### Which of the crystals that contain lead has the wanted mean nearest-neighbour distance

I looked for a crystal among 12 crystals that contain lead with a mean nearest-neighbour distance of 2.7318 Å within 0.0300 Å, calculating one candidate at a time with SevenNet-l3i5 in SevenNet. Each candidate's mean atomic mass is known beforehand and listed here.

```
candidate       structure  mean atomic mass (u)
SrIr2PbO6           P-6m2                 77.53
ErZnPb       half-Heusler                146.61
GePb             wurtzite                139.91
CaTi2PbTeO5          Amm2                 55.06
Pb2TeO5              C2/m                 77.75
SiGePbC               R3m                 79.98
FeRu2Pb           Heusler                116.30
Ba2PbO4            I4/mmm                 77.98
PbO2               rutile                 79.73
CdPb5Se2S4           C2/m                119.55
BaSrPb2O6            Imm2                 73.53
SrSn2PbO6          P4/mmm                 62.82
```

For crystals that contain lead, earlier results show a larger mean nearest-neighbour distance mostly in those with a higher mean atomic mass. The search follows this. SiGePbC comes first. The calculation gives 2.2699 Å. The result is below the target, so I took CdPb5Se2S4, with a higher mean atomic mass of 119.55 u. It gives 2.8733 Å. A straight line through the last two results puts the target at a mean atomic mass of about 110.27 u. Of those left, FeRu2Pb comes nearest (116.30 u), and it gives 2.7208 Å. The target is met by FeRu2Pb, with 2.7208 Å, after three runs in total.